### Determination of the pressure at which In8Te6SeS (Cmm2) attains a target mean nearest-neighbour distance

The aim was to find the pressure for which the mean nearest-neighbour distance of In8Te6SeS (Cmm2) equals 2.879 Å to within 0.002 Å. To this end, r2SCAN calculations were run with VASP 6.6.1. No runs can be carried out except at 0, 1, 2 and 3 GPa.

The first run, at 0 GPa, gave 2.907 Å.

A value that is too high has been obtained up to this point. Since pressure usually brings the atoms closer together, the setting 2 GPa is selected next, and the result is 2.880 Å.

This lies within the tolerance, and the search is ended.